Determination of the biaxial strain in the (001) plane required for a given band gap of YScAl2N4 (Pmm2)

We determine the biaxial strain in the (001) plane for which the band gap of YScAl2N4 (Pmm2) comes to 1.53 eV, within 0.01 eV, by a sequence of calculations with HSE03 in VASP. All calculations use structures relaxed beforehand with PBE. At settings other than -3, -2, -1 and 0 %, no runs could be done.

A first run is made at 0 %. It gives 1.65 eV. At the outermost setting the first result exceeds the target. The remaining candidates all lie on one side of it, so -1 % follows, with the result 1.59 eV. A straight line through the last two runs reaches the target at about -2.0 %. The nearest available setting is -2 %, which gives 1.53 eV. With this value the tolerance is met, and the search is complete.